## TiO2 (I4_1/amd): adjusting share of Ti replaced by Sn to reach a given mean nearest-neighbour distance

I ask at which share of Ti replaced by Sn the mean nearest-neighbour distance of TiO2 (I4_1/amd) reaches 1.9973 Å, within 0.0060 Å, and answer it with SCAN+rVV10 calculations in VASP 6.6.1. I can only run calculations at the following settings: 0, 25, 50, 75 and 100 %.

The run at 100 % comes first and gives 2.0509 Å.

The first run used a setting at one end of the available range, and its result was too high. Only the settings on one side of it are left, so I run 75 % next. It gives 1.9980 Å. This is within the tolerance, so I stop here.